Using PBE in VASP 6.6.1, we searched for the biaxial strain in the (010) plane at which the mean nearest-neighbour distance of Sc2AlIn3N6 (P1) came to 2.0413 Å, within 0.0010 Å. Calculations could be done only for the settings -1.5, -0.75, 0, +0.75 and +1.5 %, and no values between or beyond these were available.

A first run was made at 0 %. It gave 2.0366 Å. At this point the value was too low. From physics, stretching a crystal usually moves its atoms apart. Following this, +0.75 % was run next and gave 2.0415 Å. This result was close enough to the target of 2.0413 Å, and the search was stopped after two runs. From an interpolation between the runs, exactly 2.0413 Å would be reached at about +0.719 %.